The shear strain between [001] and [110] at which Si (diamond) reaches a given mean nearest-neighbour distance

The runs below search for the shear strain between [001] and [110] that gives Si (diamond) a mean nearest-neighbour distance of 2.356 Å, allowing 0.001 Å either way. They were done with rSCAN in GPAW. Within this data set, results can only be looked up at 0, +1.5, +3 and +4.5 %.

Starting at +3 %, the calculation gives 2.340 Å. The value is below the target, and a single run does not show the direction to take. A second run at 0 % gives 2.356 Å. This meets the target of 2.356 Å within the tolerance. The search took two runs in total.